Which of 10 crystals that contain indium has a density of states near the Fermi level of 0.461 states/eV per atom, within 0.010 states/eV per atom? The density of states near the Fermi level is calculated for one candidate at a time, with RPBE in SIESTA. All structures had been relaxed with PBE first. That is a different method from the one used here.

The mean atomic mass of each candidate is already known:

| candidate | mean atomic mass (u) |
|---|---|
| Al2In2S3O3 (R3) | 42.8 |
| In4Cu (I4/mmm) | 104.6 |
| In2Co (I4/mmm) | 96.2 |
| In2TeC (R-3m) | 92.3 |
| InPb (R-3m) | 161.0 |
| In2Ag (I4/mmm) | 112.5 |
| InRh (CsCl type) | 108.9 |
| In2Cu (I4/mmm) | 97.7 |
| LiIn (Fd-3m) | 60.9 |
| In2Au (I4/mmm) | 142.2 |

For crystals that contain indium, those with a higher mean atomic mass mostly have a higher density of states near the Fermi level. This guides the choice.

The calculation for Al2In2S3O3 comes first. It gives a density of states near the Fermi level of 0.150 states/eV per atom. Too low. Next is In4Cu, whose mean atomic mass is higher (104.6 u). The result is 0.392 states/eV per atom. Draw a straight line through the last two results. It meets the target at a mean atomic mass of about 122.2 u. So we try In2Ag, whose mean atomic mass is 112.5 u. It gives 0.444 states/eV per atom. This is too low, so we need a higher mean atomic mass. In2Au has 142.2 u. Its result is 0.395 states/eV per atom. The result for In2Au moved away from the target. This goes against the rule of thumb. So the mean atomic mass is not all that counts. The search goes on. Because the last result falls short of the target, InPb is taken next for its higher mean atomic mass of 161.0 u. Its result is 0.458 states/eV per atom. This crystal fits. The search stops here.